Target: a volume per atom of 12.92 Å³ for Ge3N4 (P31c), within 0.03 Å³. Setting varied: biaxial strain in the (11-20) plane. Method: CHGNet 0.3.0 in the chgnet package. Keep in mind that the calculations are available at -1.5, 0, +1.5 and +3 % and at no other settings.

The first run, at +3 %, gives 13.11 Å³. The current value is too high, and stretching a crystal usually gives it more volume. This points to 0 % as the next setting. The run gives 12.74 Å³. From a linear estimate through the last two points, the target should be reached at roughly +1.5 %. Running at the nearest setting, +1.5 %, gives 12.92 Å³. This is acceptably close to the target of 12.92 Å³, so the search is complete.